At which pressure does the band gap of Al4GaAsP4 (R3m) reach 1.22 eV, within 0.01 eV? Calculations with LDA in CP2K answer this. Calculations are available only at the following settings: 0, 2, 4, 6 and 8 GPa.

We begin at 4 GPa and obtain 1.20 eV.

The result falls short of the target. One run cannot show the direction, so we try 8 GPa as well and obtain 1.12 eV.

The step was in the wrong direction. A run on the other side, at 0 GPa, gives 1.30 eV.

With the target between the values at 0 GPa and 4 GPa, the next step is 2 GPa, lying between these two. It yields 1.25 eV.

The available settings do not allow the target of 1.22 eV to be met within the tolerance. The two neighbouring settings 2 GPa and 4 GPa bracket it, and 4 GPa comes nearer, with 1.20 eV. A straight line between their results meets the target at about 3.2 GPa.

The table below lists every run described above, in the order in which it was made.

```
pressure (GPa),band gap (eV)
4,1.20
8,1.12
0,1.30
2,1.25
```